We look for a crystal with a maximum gap near the Fermi level of 1.24 eV, within 0.10 eV, among 12 tin-doped crystals, calculating one candidate after another with PBEsol in the unnamed plane-wave code. The table that follows sets out the distance to the site's neighbours for each candidate, taken from earlier calculations.

| candidate | crystal structure | defect | mean distance to neighbours (Å) |
|---|---|---|---|
| LaTaO4 | Cmc2_1 | Sn-doped, cell of 24 atoms | 2.0538 |
| Al4As3P | Amm2 | Sn-doped, cell of 64 atoms | 2.5906 |
| PtN2 | Pa-3 | Sn-doped, cell of 24 atoms | 2.1571 |
| InSe | – | Sn-doped, sheet, cell of 32 atoms | 2.7760 |
| MgCdSi2As4 | I-4 | Sn-doped, cell of 40 atoms | 2.6621 |
| SrAlGaS4 | P4/nbm | Sn-doped, cell of 28 atoms | 2.5417 |
| Cu2SiS3 | Cc | Sn-doped, cell of 36 atoms | 2.4393 |
| Sc2Ge2Te4Se | Cm | Sn-doped, cell of 36 atoms | 3.0364 |
| InBiS3 | – | Sn-doped, sheet, cell of 35 atoms | 2.7308 |
| GaInN2 | Cm | Sn-doped, cell of 36 atoms | 2.1014 |
| MgGeN2 | Pna2_1 | Sn-doped, cell of 32 atoms | 2.0436 |
| Ba2SiO4 | Pnma | Sn-doped, cell of 28 atoms | 1.9458 |

Earlier results for tin-doped crystals show that those with a larger distance to the site's neighbours mostly have a smaller maximum gap near the Fermi level, which helps to guide the choice. We start with Sn-doped Ba2SiO4, which gives 3.50 eV. That is too high, so the next candidate should have a larger distance to the site's neighbours: Sn-doped InBiS3, with 2.7308 Å. It gives 0.95 eV. A straight line through the last two points suggests a distance to the site's neighbours near 2.6415 Å. Of those left, Sn-doped MgCdSi2As4 (2.6621 Å) comes closest, and yields 0.64 eV. The result for Sn-doped MgCdSi2As4 moved away from the target, against the rule of thumb, so the distance to the site's neighbours is not all that counts. The search goes on. To bring the value up, the next choice has a smaller distance to the site's neighbours: Sn-doped Cu2SiS3, at 2.4393 Å, giving 0.65 eV. The result falls short, pointing to a crystal with a smaller distance to the site's neighbours. We take Sn-doped PtN2, at 2.1571 Å, and obtain 1.29 eV. That settles it: this is the crystal that meets the target of 1.24 eV.